Using r2SCAN in VASP, we search 11 crystals that contain hafnium for one with a band gap of 1.128 eV, allowing a deviation of 0.200 eV. Candidates are calculated one at a time.

The table below collects the mean nearest-neighbour distance of the candidates, taken from earlier calculations.

\begin{tabular}{lr}
\hline
candidate & mean nearest-neighbour distance (Å) \\
\hline
HfNb3N4 (C2/c) & 2.21 \\
MgHfAl2O6 (R32) & 1.90 \\
ZrHfAlN3 (P3m1) & 2.15 \\
ZrHfS4 (I-4m2) & 2.52 \\
ZrHfS4 (Pmmn) & 2.53 \\
Hf3TiO8 (P2/m) & 2.03 \\
Hf5NbAl2C4 (P3m1) & 2.36 \\
Hf2Si3C5 (P3m1) & 1.95 \\
ZrHf3O8 (P-43m) & 2.09 \\
HfGe (rock salt) & 2.71 \\
HfIr2 (cubic Laves) & 2.75 \\
\hline
\end{tabular}

Among crystals that contain hafnium, earlier results suggest that the band gap is mostly smaller when the mean nearest-neighbour distance is larger. The search makes use of this trend.

First, we calculate ZrHf3O8. The result is 4.860 eV. That is too high. Moving to a larger mean nearest-neighbour distance, we take HfGe, whose mean nearest-neighbour distance is 2.71 Å. Its result is 0.000 eV. From a linear estimate, a mean nearest-neighbour distance of about 2.57 Å should hit the target. Of the remaining crystals, ZrHfS4 (Pmmn) is closest at 2.53 Å, and its result is 1.181 eV. This crystal is the one we were looking for, so the search ends after three runs.